Using the unnamed code and r2SCAN, the minimum optical phonon frequency of 10 crystals of space group P-43m is calculated one candidate at a time until a value of 230 cm⁻¹ within 6 cm⁻¹ is found.

Listed below is the volume per atom of every candidate, as known from earlier calculations.

| candidate | volume per atom (Å³) |
|---|---|
| AlB3As4 | 15.99 |
| ZnHg3Te4 | 33.63 |
| CuBC4N4 | 15.62 |
| Na3CuI4 | 39.37 |
| Si7Ge | 20.44 |
| Ge3C5 | 10.17 |
| NbCu3Se4 | 22.70 |
| In7Au4Pd | 22.86 |
| Be4Se3O | 14.12 |
| TaCu3Se4 | 22.75 |

A trend is known from earlier results for crystals of space group P-43m: a larger volume per atom mostly goes with a lower minimum optical phonon frequency. It is applied here to guide the choice.

For AlB3As4, the first candidate, a minimum optical phonon frequency of 153 cm⁻¹ is obtained. A smaller volume per atom is sought because the last value is too low. The candidate Be4Se3O (14.12 Å³) is taken and gives 155 cm⁻¹. As the last value lies below the target, Ge3C5, with a smaller volume per atom of 10.17 Å³, follows. It yields 232 cm⁻¹. This crystal is therefore the one sought, and the search ends after three runs.